This study identifies, by calculation, the biaxial strain in the (001) plane required for the mean nearest-neighbour distance of MnN (I4/mmm) to equal 2.0192 Å within 0.0010 Å. All runs use PBEsol as implemented in the unnamed code. No settings other than -1, 0, +1 and +2 % were included in the calculations.

Starting at +2 %, we obtain 2.0015 Å.

The starting setting lay at the end of the available range and produced a value that was too low. Only settings on one side are thus admissible, and 0 %, tested next, gives 2.0195 Å. This value meets the target within the tolerance, and no further calculations are required.